For Gd2MoSiO8 (I-4), the biaxial strain in the (001) plane was varied to bring the density to 6.27 g/cm³, within 0.01 g/cm³. Each run was a CHGNet 0.3.0 calculation in the chgnet package. We were able to run the calculations at -1.5, -0.75, 0, +0.75 and +1.5 % and at no other settings.

The first setting tried was 0 %, and the result was 6.32 g/cm³. At this point the value was too high. From physics, stretching a crystal usually lowers its density. Following this, +1.5 % was run next and gave 6.23 g/cm³. From a straight line through the two most recent runs, the target lay at about +0.83 %. The next run was made at +0.75 %, the nearest available setting, and gave 6.27 g/cm³. This result was close enough to the target of 6.27 g/cm³, and the search was stopped after three runs.